Our aim is a crystal with a net spin moment per atom of 0.500 μB, within 0.050 μB, among 14 crystals of space group Fmmm. We calculate candidates one after the other with PBEsol in GPAW. The table shows the density of states near the Fermi level of every candidate, taken from earlier calculations.

| candidate | DOS within 0.2 eV of the Fermi level (states/eV per atom) |
|---|---|
| MnHg2Ge2 | 0.39 |
| VMnB | 0.94 |
| Co7Ir | 1.42 |
| Fe2Co3Pd3 | 0.83 |
| CoPtB | 0.97 |
| CoNiB | 0.81 |
| Fe2Co3Pt3 | 0.85 |
| Co7Rh | 1.21 |
| MnGa2Hg2 | 0.52 |
| Co7Pd | 1.10 |
| NbMnB | 0.80 |
| Fe2Co3Ni3 | 0.84 |
| MnAlIn | 0.59 |
| FeNiB | 0.84 |

The choice follows a trend from earlier results for crystals of space group Fmmm: where the density of states near the Fermi level is higher, the net spin moment per atom is mostly larger.

1. For MnHg2Ge2, the first candidate, we get 0.152 μB.
2. We are below the target and move to a higher density of states near the Fermi level: MnGa2Hg2, at 0.52 states/eV per atom, yields 0.206 μB.
3. By linear estimate from the last two results, the target lies near a density of states near the Fermi level of 1.23 states/eV per atom. The closest remaining candidate, Co7Rh at 1.21 states/eV per atom, gives 1.548 μB.
4. The linear estimate through the last two points is a density of states near the Fermi level of 0.67 states/eV per atom. The nearest candidate still open is MnAlIn, with 0.59 states/eV per atom. The result is 0.469 μB.

With this result the crystal matches 0.500 μB, and the search stops after four runs.